Setting the mean nearest-neighbour distance of ScInSeO2 (P2/m) with the pressure: a worked example

Which pressure gives ScInSeO2 (P2/m) a mean nearest-neighbour distance of 2.09 Å? We accept any result within 0.01 Å. To find out, we run PBEsol calculations in GPAW 26.7.0. Keep in mind that only a few settings are available. They are 0, 5, 10, 15 and 20 GPa.

At 0 GPa, the first calculation yields 2.17 Å. The current value is too high. Here the physics helps, since pressure usually brings the atoms closer together. The next setting is therefore 10 GPa. It gives 2.12 Å. From the last two runs, a linear estimate gives about 16.0 GPa. The nearest available setting is 15 GPa. It yields 2.11 Å. A linear estimate from the last two runs points to about 25.0 GPa. We cannot use that exact value. The closest setting is 20 GPa, and it gives 2.09 Å. This result is within the tolerance. No more runs are needed.